# What biaxial strain in the (110) plane gives Ba2YNbO6 (Fm-3m) the in-plane stress we want?

The aim is to find the biaxial strain in the (110) plane that gives Ba2YNbO6 (Fm-3m) an in-plane stress of -2.635 GPa, within 0.400 GPa. This is worked out with a series of calculations using SevenNet-0 in SevenNet. The possible settings are -1.5, -0.75, +0.75 and +1.5 %. Runs at other values are not an option.

The first run, at -0.75 %, gives -1.870 GPa.

Physics gives a clear hint here, since more stretching needs more tensile stress. As the value so far is too high, the next step is -1.5 %, which yields -3.894 GPa.

The target of -2.635 GPa turns out to lie in a gap between two neighbouring settings, -1.5 % and -0.75 %. Neither result is within the tolerance, so no setting qualifies. The closer one is -0.75 %, with -1.870 GPa, and a straight-line estimate between them places the target at about -1.03 %.